For Ag2Pd (Immm), which thickness of a film with (001) faces brings the mean nearest-neighbour distance to 2.8388 Å, within 0.0010 Å? We calculate it with PBE, using GPAW 26.7.0. The available runs are at 4.3, 8.6, 13 and 17.3 Å only.

At 13 Å the result is 2.8307 Å.

That is too low. One run does not tell us which way to go, so we try 8.6 Å next and get 2.8180 Å.

We stepped the wrong way, so we turn around to 17.3 Å. The result is 2.8390 Å.

That lands within the tolerance around the target 2.8388 Å, and we stop.

For reference, the table collects all runs from above in the order they were carried out.

```json
[
  {"thickness (Å)": 13, "mean nearest-neighbour distance (Å)": 2.8307},
  {"thickness (Å)": 8.6, "mean nearest-neighbour distance (Å)": 2.8180},
  {"thickness (Å)": 17.3, "mean nearest-neighbour distance (Å)": 2.8390}
]
```